# Screening crystals of space group Cmc2_1 for a target formation energy

This search aimed to find, among 11 crystals of space group Cmc2_1, one whose formation energy came within 0.09 eV/atom of -1.98 eV/atom. Each candidate was calculated in turn with r2SCAN+D3(BJ) using the unnamed code.

The search made use of the mean atomic mass, known for every candidate, as listed in the following table.

| candidate | mean atomic mass (u) |
|---|---|
| AlGaO3 | 28.9 |
| Ge2N2O | 37.9 |
| Ga2InN3 | 49.4 |
| PNF2 | 20.7 |
| AlHO2 | 15.0 |
| B3Sb2P | 51.2 |
| AsNF2 | 31.7 |
| GaInSeS2 | 65.5 |
| GaInO3 | 46.5 |
| Ag2SnSeS2 | 79.6 |
| Ge2As2O | 62.2 |

For crystals of space group Cmc2_1, a higher mean atomic mass had mostly coincided with a higher formation energy in earlier results, so candidates were selected with this in mind.

First, Ag2SnSeS2 was calculated, with a result of -0.33 eV/atom. As the result lay above the target, GaInO3 was taken next for its lower mean atomic mass of 46.5 u, and it gave -1.92 eV/atom. This crystal met the target within the tolerance, which concluded the search after two runs.